Finding a wanted density of states near the Fermi level among crystals that contain bromine

Aim: among 11 crystals that contain bromine, find one with a density of states near the Fermi level of 0.619 states/eV per atom, within 0.020 states/eV per atom. Candidates are calculated one by one with WC in FLEUR MaX-R8.1. The geometries used here were relaxed with PBEsol beforehand. Below, the mean atomic mass of each candidate, known in advance.

<table>
<tr><th>candidate</th><th>structure</th><th>mean atomic mass (u)</th></tr>
<tr><td>K2OsBr6</td><td>Fm-3m</td><td>83</td></tr>
<tr><td>ScV2BrN2</td><td>P-6m2</td><td>42</td></tr>
<tr><td>Cs2InAuBr6</td><td>P4/mmm</td><td>106</td></tr>
<tr><td>Na2OsBr6</td><td>Fm-3m</td><td>80</td></tr>
<tr><td>Cs2HfVBr6</td><td>P-3m1</td><td>97</td></tr>
<tr><td>Au5Br2Cl3</td><td>Immm</td><td>125</td></tr>
<tr><td>Cs2ZrHfBr6</td><td>P-3m1</td><td>101</td></tr>
<tr><td>In2Ni3PBr</td><td>R3m</td><td>74</td></tr>
<tr><td>NiAgPBr</td><td>R3m</td><td>69</td></tr>
<tr><td>Fe2SbBr</td><td>R-3m</td><td>78</td></tr>
<tr><td>Au5Br4F</td><td>I4/mmm</td><td>132</td></tr>
</table>

Among crystals that contain bromine, those whose mean atomic mass is higher have mostly shown a lower density of states near the Fermi level in earlier results. The search uses this as a guide. First candidate: In2Ni3PBr, with a density of states near the Fermi level of 0.466 states/eV per atom. To go up, the next choice is NiAgPBr, whose mean atomic mass of 69 u is lower. It gives 0.623 states/eV per atom. The result meets the target of 0.619 states/eV per atom, which ends the search with this crystal.